Matching a prescribed maximum zone-centre phonon frequency without LO shift within crystals that contain selenium

This section identifies which of 11 crystals that contain selenium has a maximum zone-centre phonon frequency without LO shift of 223.85 cm⁻¹, within 10.00 cm⁻¹. The maximum zone-centre phonon frequency without LO shift is calculated for one candidate at a time with HSE06+D3 in VASP. The mean nearest-neighbour distance of every candidate is known from earlier calculations and is given in the following table.

| candidate | structure | mean nearest-neighbour distance (Å) |
|---|---|---|
| Al2Cd2Se5 | P-3m1 | 2.489 |
| MoSe2 | R3m | 2.506 |
| H2SeC4N | P2_1/c | 1.281 |
| In2TeSe | P-6m2 | 2.736 |
| MgGa2Se4 | R-3m | 2.407 |
| WSe2 | P6_3/mmc | 2.514 |
| Mg2Al2Se5 | P-3m1 | 2.451 |
| Sb2Se3 | Pnma | 2.623 |
| SnSe2 | CdI2 type | 2.699 |
| InSe | R3m | 2.640 |
| Al2TeSe | P-6m2 | 2.541 |

Among crystals that contain selenium, a larger mean nearest-neighbour distance has in earlier results mostly gone together with a lower maximum zone-centre phonon frequency without LO shift, and the selection follows this relation. The search begins with MgGa2Se4, whose maximum zone-centre phonon frequency without LO shift comes out as 333.97 cm⁻¹. A result above the target calls for a crystal with a larger mean nearest-neighbour distance. The next candidate, Mg2Al2Se5 (2.451 Å), gives 486.47 cm⁻¹. With Mg2Al2Se5, the result moves away from the target, which shows that the mean nearest-neighbour distance is not all that counts. The search is continued. A result above the target calls for a crystal with a larger mean nearest-neighbour distance. The next candidate, Al2TeSe (2.541 Å), gives 457.37 cm⁻¹. The value lies above the target. The search therefore moves to InSe, with a larger mean nearest-neighbour distance of 2.640 Å, and obtains 230.01 cm⁻¹. With its result inside the tolerance, this crystal is the one sought, and no further candidates are examined.